Maximum zone-centre phonon frequency without LO shift of AlN (wurtzite) as a function of biaxial strain in the (0001) plane

We determine, with PBE calculations in VASP, the biaxial strain in the (0001) plane that brings the maximum zone-centre phonon frequency without LO shift of AlN (wurtzite) to 701.08 cm⁻¹ within 2.00 cm⁻¹. Calculations are available only at -2, -1, 0, +1 and +2 %.

At 0 %, the first run yields 707.46 cm⁻¹.

This is too high, and one run does not show in which direction to go, so a second run is made at −2 %. It gives 724.44 cm⁻¹.

Drawing a straight line through the last two results gives about +0.8 % for the target. We use +1 %, the nearest available setting, and obtain 699.94 cm⁻¹.

At +1 %, with 699.94 cm⁻¹, the result lies within the tolerance, and the search ends after three runs.